Here the share of Se replaced by Te serves as the setting to be tuned. The goal is a volume per atom of 18.70 Å³ for BeSe (zinc blende), within 0.20 Å³, as calculated with LDA in GPAW. Each calculation must use one of the settings 0, 16.7, 50, 83.3 and 100 %. Settings outside this list are not available.

A first calculation is made at 100 %. It yields 21.39 Å³. The first run was made at an extreme setting. Its result was too high. This left only the settings on one side as candidates. The next choice was 83.3 %, which gave 20.53 Å³. A straight line through the last two runs reaches the target at about 48 %. The nearest available setting is 50 %, which gives 18.84 Å³. The result meets the target of 18.70 Å³ within the tolerance. No further run is needed, and the search ends after three runs.